Using VASP with PBEsol, runs at several values of the biaxial strain in the (100) plane are made until the density of HfTi2NbSi4 (Pmmm) is within 0.01 g/cm³ of 6.66 g/cm³. Runs are available only at the following settings: -1.6, -0.8, 0, +0.8 and +1.6 %.

Starting at 0 %, the calculation gives 6.55 g/cm³. The value so far is too low. Since stretching a crystal usually lowers its density, the next setting to try is -0.8 %, and it gives 6.60 g/cm³.

A linear estimate from the last two runs points to about -1.76 %. The run is made at -1.6 %, the nearest available setting, and yields 6.66 g/cm³. That falls within the tolerance, which completes the search in three runs.